Calculations with Tersoff in LAMMPS 22 Jul 2025 were used to find the share of Si replaced by Ge at which the volume per atom of Si (diamond) came to 22.65 Å³, to within 0.10 Å³. Runs were available for 0, 37.5, 50, 87.5 and 100 %, and only for these.

The search began at 0 %, which gave 20.04 Å³. The first run used a setting at one end of the range and gave a value that was too low. The search therefore moved to the only side left and tried 50 %, which gave 21.27 Å³. The step had been in the right direction but too short. The next run, at 100 %, went further and gave 22.63 Å³. This was within the tolerance, and the search ended after three runs.